The task is to find the biaxial strain in its plane that brings the band gap of AsP (single layer) to 0.772 eV. A deviation of up to 0.020 eV is accepted. We use PBEsol in Quantum ESPRESSO. The calculations can be done at -1.5, -0.75, 0, +0.75 and +1.5 % only.

A first run at 0 % gives 0.559 eV.
The value is too low. A single run gives no direction, so we try +1.5 %. The result is 0.775 eV.
This meets the target of 0.772 eV within the tolerance. The search ends after two runs.
Interpolation between the runs puts an exact value of 0.772 eV near +1.479 %.